### Films with (110) faces with a chosen ionisation energy

This entry searches 9 films with (110) faces for one with an ionisation energy of 6.709 eV, within 0.050 eV. Each candidate is calculated in turn with PBE in GPAW.

The band gap of each candidate comes from earlier calculations and is collected in the following table.

```
candidate     crystal structure             film  band gap (eV)
ZnS(110)            zinc blende           11.6 Å           2.29
K2IBr(110)               P4/mmm            5.9 Å           3.38
GaP(110)            zinc blende            3.9 Å           1.98
InCuSe2(110)              I-42d            6.2 Å           0.82
HfSnS4(110)              I4_1/a            8.8 Å           0.99
NaBr(110)             rock salt            6.4 Å           3.39
SnC(110)            zinc blende  5.4 Å, H-capped           2.35
GaSb(110)           zinc blende           11.0 Å           0.46
KBH4(110)                 F-43m            4.7 Å           5.44
```

For films with (110) faces, earlier results point to a simple pattern: the band gap and the ionisation energy tend to rise together. A larger band gap mostly means a higher ionisation energy, and the choice follows from that.

The first crystal calculated is SnC(110). Its ionisation energy is 4.722 eV.

Since the result is below the target, a crystal with a larger band gap comes next. KBH4(110), at 5.44 eV, gives 6.732 eV.

That matches 6.709 eV within the tolerance, so this crystal is the one sought, found after two runs.